# Screening crystals that contain ruthenium by density of states near the Fermi level

The aim is to find, among 11 crystals that contain ruthenium, a crystal whose density of states near the Fermi level is 0.36 states/eV per atom within 0.02 states/eV per atom. We use r2SCAN+rVV10 in the unnamed code and calculate one candidate at a time. The crystal structures were relaxed beforehand with r2SCAN.

We already know the mean atomic mass of all candidates. It is listed here.

\begin{tabular}{lrr}
\hline
candidate & structure & mean atomic mass (u) \\
\hline
TiAl6Ru3 & Amm2 & 51 \\
Al3NiCuRu & P4mm & 51 \\
Al5CoRu4 & P4/mmm & 60 \\
Al5Co4Ru & P4/mmm & 47 \\
TiRuO4 & Cmmm & 35 \\
Al5Ni2PtRu2 & P4/mmm & 65 \\
SrRuO3 & cubic perovskite & 47 \\
RuMoN & I-4m2 & 70 \\
SrRuO3 & Cmcm & 47 \\
SrRuO3 & I4/mcm & 47 \\
SrRuO3 & Imma & 47 \\
\hline
\end{tabular}

Among crystals that contain ruthenium, a higher mean atomic mass has in earlier results mostly gone with a higher density of states near the Fermi level, and we use this to pick the next candidate.

The first candidate is Al5Co4Ru, and its density of states near the Fermi level comes out as 0.30 states/eV per atom. This is too low, so we go to a crystal with a higher mean atomic mass: Al3NiCuRu, whose mean atomic mass is 51 u. It gives 0.37 states/eV per atom. So this is the crystal that matches the target of 0.36 states/eV per atom, and the search ends.